For Zr2TiGeO8 (Cm), the pressure is varied until the lattice parameter a reaches 12.401 Å, within 0.010 Å. Each value comes from r2SCAN in VASP 6.6.1. The calculations can be run at 0, 5, 10, 15 and 20 GPa and at no other settings.

A first run at 0 GPa yields 12.519 Å. The current result is too high, and pressure usually shortens the lattice parameters. The search therefore moves to 10 GPa and obtains 12.398 Å. The result lies within the tolerance, and the search ends after two runs. Between the runs, exactly 12.401 Å corresponds to about 9.75 GPa.